## The pressure at which BaMnSb2 (I4/mmm) reaches a target mean nearest-neighbour distance

Which pressure gives BaMnSb2 (I4/mmm) a mean nearest-neighbour distance of 2.996 Å, within 0.009 Å? We address this with PET-OMat-S calculations in UPET. Calculations are available only at 0, 2, 4 and 8 GPa.

We begin with 4 GPa, which gives 2.949 Å.

The current result is too low. It is known that pressure usually brings the atoms closer together. This points to 2 GPa, which yields 2.992 Å.

This is within the tolerance, so no further run is needed.